Choosing the biaxial strain in the (001) plane at which TiAl (P4/mmm) attains a required c-axis product of resistivity and mean free path

We want the biaxial strain in the (001) plane at which TiAl (P4/mmm) has a c-axis product of resistivity and mean free path of 11.13 ×10⁻¹⁶ Ω m², within 0.10 ×10⁻¹⁶ Ω m². To find it, runs are made with PBEsol in GPAW 26.7.0. Calculations can be run only at the following settings: -3, -1.5, 0, +1.5 and +3 %.

Starting at 0 %, we obtain 10.35 ×10⁻¹⁶ Ω m². The result falls short of the target, but it does not tell us which way to go. A second run at -3 % gives 9.00 ×10⁻¹⁶ Ω m².

The last two points, joined by a straight line, reach the target at about +1.7 %. The closest available setting, +1.5 %, gives 10.50 ×10⁻¹⁶ Ω m². A linear estimate from the last two runs puts the target at roughly +3.4 %. We therefore run at +3 %, the closest available setting, and obtain 11.07 ×10⁻¹⁶ Ω m². The result falls within the tolerance, so no further runs are needed. In all, four runs were made.